Candidates from a set of 11 crystals of three elements are calculated one at a time with MACE-MPA-0 in MACE 0.3.16, until one shows a formation energy of -3.014 eV/atom within 0.100 eV/atom.

For each candidate, the mean nearest-neighbour distance is known from earlier calculations and appears in the table below.

| candidate | structure | mean nearest-neighbour distance (Å) |
|---|---|---|
| Al3InS6 | Cm | 2.31 |
| YTlGe | Cmcm | 3.03 |
| VMn2Al | Heusler | 2.51 |
| BeCu3O4 | Cm | 1.80 |
| TiSiO4 | C2 | 1.71 |
| Li2ZrO3 | C2/c | 2.11 |
| HfTiN | Pmn2_1 | 2.15 |
| GaInO3 | R-3c | 2.02 |
| GaInSb2 | Pmn2_1 | 2.73 |
| ZrTiO4 | Cmmm | 2.01 |
| GaIn4Sb5 | Imm2 | 2.79 |

Among crystals of three elements, a larger mean nearest-neighbour distance mostly goes with a higher formation energy in earlier results. We use this trend to choose the next candidate. The search begins with VMn2Al, which yields -0.351 eV/atom. To bring the value down, we select BeCu3O4, whose mean nearest-neighbour distance of 1.80 Å is smaller, and obtain -1.069 eV/atom. Since the result is too high, the next candidate has a smaller mean nearest-neighbour distance. For TiSiO4 (1.71 Å), we obtain -3.051 eV/atom. This crystal therefore matches the target of -3.014 eV/atom, and the search stops after three runs.